Screening crystals of two elements for a target effective electron mass

The task is to find, among 14 crystals of two elements, one whose effective electron mass is 0.28 mₑ to within 0.01 mₑ. Each candidate is calculated separately with PBEsol in Elk 10.4.9. These calculations use structures that had already been relaxed with r2SCAN. Earlier calculations give the band gap of each candidate, as listed in the table below.

\begin{tabular}{lr}
\hline
candidate & band gap (eV) \\
\hline
CsI (CsCl type) & 3.63 \\
LiF (rock salt) & 9.23 \\
SiC (zinc blende) & 1.24 \\
CsF (rock salt) & 5.29 \\
AlN (zinc blende) & 3.19 \\
PbS (rock salt) & 0.33 \\
BaS (rock salt) & 2.11 \\
GeC (P6\_3mc) & 2.04 \\
SnC (zinc blende) & 0.72 \\
GaN (zinc blende) & 1.72 \\
LiBr (rock salt) & 4.87 \\
CaS (rock salt) & 2.25 \\
SrS (rock salt) & 2.37 \\
GeC (zinc blende) & 1.53 \\
\hline
\end{tabular}

For crystals of two elements, earlier results show that band gap and effective electron mass mostly rise together: a larger band gap usually means a larger effective electron mass. The choice follows from this.

The search starts with GeC (zinc blende), which gives 0.32 mₑ. This is too high, so the next candidate should have a smaller band gap: SiC, with 1.24 eV. It gives 0.29 mₑ. Its value matches the target of 0.28 mₑ within the tolerance, and the search stops after two runs.